# Tuning the minimum direct gap of LaCl3 (P6_3/m) by biaxial strain in the (0001) plane

The aim here is to find the biaxial strain in the (0001) plane at which LaCl3 (P6_3/m) has a minimum direct gap of 5.13 eV, to within 0.01 eV. The runs were done with r2SCAN in Quantum ESPRESSO 7.5. The crystal structures were relaxed beforehand with PBEsol, a different method from the one used for the values here. Bear in mind that we can only look at -2.4, -1.6, -0.8 and 0 %, since those are the settings for which runs can be done here.

At −0.8 %, the starting point, the result is 5.17 eV.
The value is above the target. With only one point the direction is not yet known, so we tried 0 % next and got 5.12 eV.
That meets the target within the tolerance, which ends the search after two runs.